Screening of films with (010) faces for a given ionisation energy

We looked for an ionisation energy of 4.443 eV, within 0.100 eV, among 16 films with (010) faces. One candidate at a time was calculated with r2SCAN in VASP. The band gap of each candidate is known from earlier calculations and is listed below.

```
candidate          crystal structure    film  band gap (eV)
Al2GaInSb2P2(010)                 Cm   8.3 Å            1.2
TlBS3(010)                    P2_1/c  11.8 Å            2.3
MgZnO2(010)                     C2/m   6.0 Å            1.5
CuAsS(010)                      Pnma   5.6 Å            1.1
ZrHfO4(010)                       Pc   5.2 Å            4.4
TaNbO5(010)                   P2_1/m   5.7 Å            2.7
SiGeO4(010)                     Cmmm  12.3 Å            3.0
Al2BAs3(010)                    Imm2   5.7 Å            0.3
Cd2Hg3Te3Se2(010)                 Cm   4.6 Å            1.8
AlIn2AsP2(010)                    Cm  10.3 Å            1.4
ScInN2(010)                     C2/m   6.5 Å            0.5
Al3Ga3Sb2As4(010)                 Cm  12.5 Å            0.9
GaIn3P4(010)                      Cm   8.2 Å            1.6
ZnCdSe2(010)                  Pmc2_1  14.4 Å            1.7
MgSiN2(010)                   Pna2_1  16.2 Å            3.6
KTlO(010)                       C2/m   5.4 Å            1.1
```

Earlier results for films with (010) faces show that those with a larger band gap mostly have a higher ionisation energy. This trend guides the choice of candidates. CuAsS(010) was calculated first and gave an ionisation energy of 5.007 eV. The value was too high. The next candidate, ScInN2(010), has a smaller band gap of 0.5 eV, and it gave 4.454 eV. It is therefore the crystal that was looked for. The search required two runs.